Searching crystals of three elements for a chosen minimum direct gap

Here the question is which of 11 crystals of three elements reaches a minimum direct gap of 7.2 eV, within 0.2 eV. We answer it by calculating one candidate after another with r2SCAN in GPAW. We take the geometries from an earlier relaxation with PBEsol.

For every candidate, the mean atomic mass is available beforehand and appears in the table below.

```
candidate         structure  mean atomic mass (u)
KCdF3      cubic perovskite                  41.7
LuVO4                I4_1/a                  48.3
BNO4                    I-4                  14.8
CdAl2O4              spinel                  32.9
HfSiC2               P6_3mc                  57.6
ScTaO4                 P2_1                  48.3
GePb2Se3              P-3m1                 120.7
CdPbTe2                P3m1                 143.7
LuBO3                  R-3c                  46.8
VInO4               P-42_1m                  38.3
ZrSnC2                P-4m2                  58.5
```

For crystals of three elements, earlier results link a higher mean atomic mass to a smaller minimum direct gap in most cases, and the search relies on this link.

We begin with LuVO4 and obtain 2.9 eV. That is too low, so the next candidate has a lower mean atomic mass: BNO4, at 14.8 u. It gives 7.3 eV. This crystal is the one the search looks for, so the search ends.